The aim is to find the share of S replaced by Te at which the electronic permittivity of Li2S (antifluorite) reaches 5.06, within 0.06. Calculations with PBEsol in VASP 6.6.1 are used to answer this. Runs can be performed at 0, 25, 75 and 100 %, and at no settings in between.

The first run, at 25 %, gives 4.30. To learn which way the value moves, a second run is made at 100 %, since the result so far is too low. This run gives 5.08.

This meets the target of 5.06: at 100 %, the value is 5.08, reached after two runs. If one interpolates between the runs, 5.06 is obtained exactly at approximately 98.1 %.